Which of these 12 crystals that contain zinc has a minimum direct gap of 0.9 eV, to within 0.1 eV? We find out by calculating candidates one after another with HSE06@PBE in GPAW 26.7.0. The crystal structures had been relaxed beforehand with r2SCAN. Each candidate's mean atomic mass is known beforehand and is listed here.

\begin{tabular}{lrr}
\hline
candidate & structure & mean atomic mass (u) \\
\hline
ZnPbS2 & R3m & 84.17 \\
CaZn3O4 & Cm & 37.53 \\
MgZn2O3 & P3m1 & 33.84 \\
Zn2BeHg3Te6 & Cm & 125.60 \\
ZnCd4Te5 & Imm2 & 115.30 \\
Mg3Zn2Cd3Te8 & Pm & 97.61 \\
MgZn2Te2Se & Cm & 81.54 \\
MgZnCd4Te6 & Cm & 108.74 \\
Zn4SeS3 & P3m1 & 54.58 \\
MgZnO2 & R-3m & 30.42 \\
ZnO & zinc blende & 40.69 \\
Ca2ZnAs2 & I4/mmm & 59.08 \\
\hline
\end{tabular}

For crystals that contain zinc, earlier results point to a trend: as the mean atomic mass goes up, the minimum direct gap mostly goes down. So a higher mean atomic mass suggests a smaller minimum direct gap, and we pick accordingly.

Our first run is on MgZnO2, which gives 4.9 eV. The result is above target, so a higher mean atomic mass is called for. Zn2BeHg3Te6 has 125.60 u and comes out at 0.9 eV. This crystal fits the requirement, which wraps up the search after two runs.